## Locating a wanted maximum atomic spin moment among films with (110) faces

Here the question is which of 12 films with (110) faces reaches a maximum atomic spin moment of 1.81 μB, within 0.10 μB. We answer it by calculating one candidate after another with PBE in GPAW 26.7.0.

Earlier calculations supply the density of states near the Fermi level for all candidates, and the table below lists them.

```
candidate     crystal structure                     film  DOS within 0.2 eV of the Fermi level (states/eV per atom)
Mn3Si(110)                Fm-3m                    6.0 Å                                                        1.2
Mn2CdO3(110)                  –   9 Å, Cd at the surface                                                        0.5
Al2CoNi(110)             P4/mmm                    4.1 Å                                                        0.8
Nb3Fe2(110)                   –  12 Å, Fe at the surface                                                        1.4
NiCu(110)             CsCl type                    8.0 Å                                                        1.4
FeCo3(110)               P4/mmm                    5.3 Å                                                        1.2
FeRh(110)             CsCl type                    4.3 Å                                                        0.8
CoCu2(110)             fluorite                    5.9 Å                                                        1.2
CoRh(110)                P4/mmm                    5.6 Å                                                        1.7
AlFeCo2(110)             P4/mmm                    8.1 Å                                                        0.6
FeNi3B2(110)               Fmm2                    3.6 Å                                                        0.8
Fe3Co2(110)                   –  10 Å, Co at the surface                                                        0.9
```

For films with (110) faces, earlier results link a higher density of states near the Fermi level to a smaller maximum atomic spin moment in most cases, and the search relies on this link. The first candidate is FeNi3B2(110), and its maximum atomic spin moment is 2.47 μB. That is too high, so the next candidate has a higher density of states near the Fermi level: Fe3Co2(110), at 0.9 states/eV per atom. It gives 2.56 μB. For Fe3Co2(110), the value moves the wrong way despite its density of states near the Fermi level, which shows the limits of the rule of thumb. The search continues. Since the value is too high, the search moves to Mn3Si(110), whose density of states near the Fermi level is higher at 1.2 states/eV per atom. Its result is 2.01 μB. To bring the result down, the next candidate is Nb3Fe2(110), whose density of states near the Fermi level of 1.4 states/eV per atom is higher. It gives 2.45 μB. The calculation for Nb3Fe2(110) departs from the target instead of approaching it. Other factors besides the density of states near the Fermi level clearly play a part, and the search proceeds. Since the value is too high, the search moves to CoRh(110), whose density of states near the Fermi level is higher at 1.7 states/eV per atom. Its result is 1.86 μB. This crystal is the one the search looks for, so the search ends.